To find, among 11 crystals that contain tantalum, the one with a bulk modulus of 170.19 GPa, within 7.00 GPa, I calculated the candidates one by one using PET-OMAD-S in UPET 0.3.1. The following table gives the volume per atom of all the candidates, as found in earlier calculations.

```
candidate      structure  volume per atom (Å³)
Ta5NbC6             C2/m                10.959
TaWO4               Cmmm                11.323
Hf4Ta5MoSi6           P3                16.419
Ta3NbC4            Pm-3m                10.960
Ta2Al5Cu          P4/mmm                15.342
Ti3Ta3Si2B          P31m                14.681
HfTa2MoC4           Pmm2                11.041
TaNb5N6            P-62m                10.446
TaZnSb2              R3m                28.836
TaC          zinc blende                13.756
HfTa4WC6            P3m1                11.006
```

Earlier results for crystals that contain tantalum show that those with a larger volume per atom mostly have a lower bulk modulus, and I used this to guide the choice.

I started with HfTa4WC6, whose bulk modulus came out at 302.73 GPa.

Since the result was above the target, I moved to Hf4Ta5MoSi6, with a larger volume per atom of 16.419 Å³, and got 175.82 GPa.

This is therefore the crystal the search was meant to find, reached after two runs.